# Selection by volume per atom within crystals that contain indium

Which of 11 crystals that contain indium has a volume per atom of 13.69 Å³, to within 0.70 Å³? To answer this, candidates are calculated one after another with vdW-DF-C09, using SIESTA.

The search can draw on the mean atomic mass, which is known for each candidate and listed below.

```
candidate   structure  mean atomic mass (u)
InSi2SbO8       I-4m2                    35
GaInAs2         P-4m2                    84
InAg2        P6_3/mmc                   110
AlGaIn2Sb4        R3m                   102
Zn2In2S5        P-3m1                    58
YIn2N3           Immm                    60
Ga2In3N5           Cm                    55
YScIn2N4         P2/m                    52
InSi2PO8        I-4m2                    27
Y2In         P6_3/mmc                    98
In2SeS          P-6m2                    85
```

For crystals that contain indium, a higher mean atomic mass has mostly been accompanied by a larger volume per atom in earlier results. This relation is used to direct the search. The first candidate is YScIn2N4, whose volume per atom comes out as 12.82 Å³. The last result is too low, so a crystal with a higher mean atomic mass was taken next: Ga2In3N5, with a mean atomic mass of 55 u. It gave 14.06 Å³. This crystal is therefore the one sought, and the search is concluded after two runs.